We want to find the strain along [110] under uniaxial stress at which PrBiTe2Cl2 (P4mm) has a density of 6.68 g/cm³, allowing a tolerance of 0.01 g/cm³. The calculations use MACE-MPA-0+D3(BJ) in MACE. The calculations are restricted to the following settings: -0.5, 0, +0.5 and +1 %.

At 0 %, the starting point, the result is 6.74 g/cm³. Because stretching a crystal usually lowers its density, a result that is too high tells us which side of the range to try next. We therefore choose +0.5 % and obtain 6.71 g/cm³.

From a straight line through the latest two values, the target falls at roughly +1.00 %. Running the nearest setting, +1 %, gives 6.68 g/cm³. The result is close enough to the target of 6.68 g/cm³, and the search stops after three runs.